At what pressure does the lattice parameter a of LuZrAu3Pt (Cm) come to 9.4155 Å, within 0.0100 Å? Calculations with PBE in the unnamed code answer this. The available settings are limited to 0, 4, 8 and 16 GPa.

Our first try is at 0 GPa, which gives 9.5518 Å.

Our current value is too high, and pressure usually shortens the lattice parameters. The search therefore moves to 8 GPa, which gives 9.4174 Å.

The result is close enough to the target, so we are done after two runs.